Here the goal is a mean nearest-neighbour distance of 2.443 Å for GaAs (zinc blende), within 0.002 Å, and the setting to vary is shear strain between [001] and [110]. All runs use PET-OMAD-S in UPET 0.3.1. Keep in mind that calculations could only be done for 0, +2.25, +4.5 and +6.75 %.

A first run at +4.5 % yields 2.431 Å. To see which way to go from a value that is too low, a second run at +2.25 % is needed. It gives 2.442 Å. Close enough: the result is within tolerance, and two runs were needed in total.